# The minimum direct gap of LaYO3 (P-3m1) as a function of biaxial strain in the (0001) plane

For LaYO3 (P-3m1), the minimum direct gap depends on the biaxial strain in the (0001) plane. We look for the setting that gives 3.99 eV, within 0.01 eV, using PBEsol in VASP. The choice is restricted. Runs are possible at -3, -1.5, 0, +1.5 and +3 %, and not at values in between.

The first run, at −1.5 %, gives 3.92 eV.
We are below the target so far. To learn which way to go, we calculate at 0 % as well, which gives 3.86 eV.
A straight line through the last two runs reaches the target at about −3.3 %. The nearest available setting is −3 %, which gives 4.00 eV.
The result lies within the tolerance, so no further runs are needed.